Objective: a maximum zone-centre phonon frequency without LO shift of 210.0 cm⁻¹ ± 1.0 cm⁻¹ for Au2Bi (cubic Laves), reached by adjusting the pressure. Method: PBEsol, run in VASP 6.6.1. Runs can only be made at the following settings: 0, 2, 4 and 6 GPa.

Starting at 4 GPa, the result is 203.3 cm⁻¹. Since the value is too low and one run does not show the trend, the next run is at 6 GPa. Result: 210.1 cm⁻¹. This is within tolerance of the target, and the search ends.